The biaxial strain in the (010) plane required for VSiGe (F222) to have a density of states near the Fermi level of 0.652 states/eV per atom, within a tolerance of 0.005 states/eV per atom, is found through a series of PBE calculations in the unnamed code. Calculations are available only at the settings 0, +0.8, +1.6 and +2.4 %.

The first run, at 0 %, gives 0.620 states/eV per atom. The value from the first run, made at the end of the available range, is too low. The search accordingly moves to the settings that remain on one side, beginning with +1.6 %, which gives 0.685 states/eV per atom. Following a straight line through the two latest results leads to about +0.79 %. The nearest setting, +0.8 %, produces 0.653 states/eV per atom. The result therefore matches the target of 0.652 states/eV per atom within the tolerance, and no further runs are needed.

The runs described above are listed below in the order in which they were performed.

```
strain (%),DOS within 0.2 eV of the Fermi level (states/eV per atom)
0,0.620
1.6,0.685
0.8,0.653
```